Goal: a density of states near the Fermi level of 0.34 states/eV per atom, within 0.02 states/eV per atom, among 10 crystals of space group R3m that contain carbon. Method revTPSS, program VASP, one crystal per run. Structures relaxed beforehand with r2SCAN. Candidates with their known mean atomic mass:

| candidate | mean atomic mass (u) |
|---|---|
| ZrTiCN | 41.3 |
| TiAlCN | 25.2 |
| Ga2Au2C3 | 81.3 |
| ZrMoSiC | 56.8 |
| TaVSiC | 68.0 |
| HfNbSiC | 77.9 |
| ZrTaSiC | 78.1 |
| TiNbSiC | 45.2 |
| ZrNbSiC | 56.1 |
| Zr2Ti2CN3 | 41.5 |

For crystals of space group R3m that contain carbon, earlier results give a trend: where the mean atomic mass is higher, the density of states near the Fermi level is mostly higher. The choice of candidates follows this.

Run 1, TiNbSiC: density of states near the Fermi level 0.60 states/eV per atom.

Above target. The next candidate, TiAlCN, has a lower mean atomic mass of 25.2 u and returns 0.06 states/eV per atom.

A line through the last two points gives mean atomic mass near 35.6 u. ZrTiCN, at 41.3 u, is nearest. Result 0.30 states/eV per atom.

Estimate by straight line: mean atomic mass ≈ 44.0 u. Next Zr2Ti2CN3 (41.5 u): 0.35 states/eV per atom.

Zr2Ti2CN3: 0.35 states/eV per atom. Meets 0.34 states/eV per atom. Done after four runs.